Calculations with PBE in VASP were used to locate the biaxial strain in the (001) plane at which the in-plane stress of Ni3PtSi4 (Pmc2_1) came to 2.542 GPa, within 0.700 GPa. Only the settings -3, -1.5, +1.5 and +3 % were available for the calculations.

We started at -3 % and obtained -8.946 GPa.
The value obtained so far was too low. Since more stretching needs more tensile stress, the search moved to +1.5 %, which gave 2.925 GPa.
With this value within the tolerance, the search ended.
Interpolating between the runs gave about +1.35 % as the setting for exactly 2.542 GPa.